How the biaxial strain in the (001) plane changes the minimum optical phonon frequency of LiAl (Fd-3m)

Here is our question. At which biaxial strain in the (001) plane does the minimum optical phonon frequency of LiAl (Fd-3m) reach 265.3 cm⁻¹, within 0.6 cm⁻¹? We answer it with revPBE calculations in SIESTA 5.4.2. Keep in mind that only a few settings are available. They are -1.5, -0.75, 0, +0.75 and +1.5 %.

Let us start with 0 %. The result is 269.2 cm⁻¹. We are too high. A single run cannot show the right direction. The second run, at −0.75 %, gives 270.6 cm⁻¹. A straight line through the two latest points crosses the target at roughly +2.09 %. So we go to +1.5 %, the nearest setting. This gives 260.0 cm⁻¹. The target lies between the results at 0 % and +1.5 %. So we try +0.75 %, which lies between them. It gives 265.2 cm⁻¹. This result is within the tolerance. No more runs are needed. We can also estimate the exact setting. Interpolating between the runs, exactly 265.3 cm⁻¹ is reached at about +0.731 %.